Finding the pressure that gives SiGe (Pmma) the wanted lattice parameter a

Goal: the pressure that brings the lattice parameter a of SiGe (Pmma) to 3.90 Å, within 0.01 Å. Each run is a calculation with SCAN in GPAW. Runs are possible only at the following settings: 0, 1.5, 3 and 6 GPa.

First run: at 0 GPa, the value is 3.92 Å. The value so far is too high. Since pressure usually shortens the lattice parameters, the next run moves to 3 GPa, which gives 3.88 Å. A straight line through the last two runs reaches the target at about 1.5 GPa. The nearest available setting is 1.5 GPa, which gives 3.90 Å. This meets the target of 3.90 Å within the tolerance, which ends the search.